# Search over biaxial strain in the (0001) plane for a chosen density of Zn2Sn3O8 (P6_3mc)

PBEsol calculations in VASP 6.6.1 are used to find the biaxial strain in the (0001) plane at which Zn2Sn3O8 (P6_3mc) has a density of 6.559 g/cm³, to within 0.009 g/cm³. Calculations can be done at -3, -2, -1 and 0 % only.

Run 1 at −3 % yields 6.623 g/cm³. Current value: too high. It is known that stretching a crystal usually lowers its density. This points to −2 % as the next setting, and it gives 6.563 g/cm³. This meets the target within the tolerance, and no further runs are needed.